## Finding the biaxial strain in the (001) plane at which InN (rock salt) reaches a target density

Using PBEsol in Quantum ESPRESSO 7.5, we search for the biaxial strain in the (001) plane at which the density of InN (rock salt) equals 8.336 g/cm³ to within 0.010 g/cm³. We should keep in mind that runs are possible only at 0, +0.8, +1.6 and +2.4 %.

At 0 %, the first calculation gives a value of 8.564 g/cm³.

To correct a value that is too high, we use the fact that stretching a crystal usually lowers its density. It points to +0.8 % as the next setting, for which we find 8.487 g/cm³.

The straight line through the two most recent runs crosses the target at about +2.37 %. Taking the closest available setting, +2.4 %, we find 8.333 g/cm³.

Since this is within the tolerance of the target, the search ends at this point.